Finding a suitable effective hole mass among crystals of four elements

We have 11 crystals of four elements and want one with an effective hole mass of 1.05 mₑ, within 0.04 mₑ. The effective hole mass is calculated for one candidate at a time, with PBE using CP2K.

We begin with what is already known. Earlier calculations provide the minimum direct gap for every candidate, and these values are collected here.

```
candidate           minimum direct gap (eV)
Ba3Ta2CdO9 (P-3m1)                    3.619
La2ScAlO6 (P4/mmm)                    2.826
CsLiICl (R3m)                         3.643
La2SnPbS6 (I4/m)                      1.027
Mg3Zn5Se7S (Pm)                       1.528
Zn2Cd2SeS3 (P3m1)                     1.109
ScGa3In4N8 (Pm)                       0.437
HfTiGe2O8 (Immm)                      1.327
ScGaInN3 (P3m1)                       1.463
Zn3Cd5SeS7 (P3m1)                     0.620
Y2Al3BN6 (P3m1)                       2.087
```

In earlier results for crystals of four elements, the minimum direct gap and the effective hole mass have mostly risen together, so that a larger minimum direct gap usually means a larger effective hole mass. We follow this pattern when choosing the next candidate.

1. We begin with La2SnPbS6. Its effective hole mass comes out as 0.62 mₑ.
2. Below the target: a larger minimum direct gap is needed, and Y2Al3BN6, at 2.087 eV, gives 1.06 mₑ.

This matches the target within the tolerance, so this crystal is the one we were looking for.